At which share of Ti replaced by Sn does the lattice parameter c of Ti3GeO8 (R3m) reach 29.3647 Å, within 0.0900 Å? We answer this with rigid-ion Morse calculations in LAMMPS. The search is limited to 0, 33.3, 66.7 and 100 %. Runs at other settings are not possible.

At 33.3 %, the first run gives 29.0054 Å. That is too low. We need a second point to see the trend and choose 0 %. The result is 28.2845 Å. Going this way does not help. At 100 %, on the other side, the result is 30.0893 Å. From the last two runs, a straight line hits the target at roughly 60 %. At 66.7 %, the closest setting, the result is 29.3695 Å. This lies within the tolerance of the target. The search took four runs.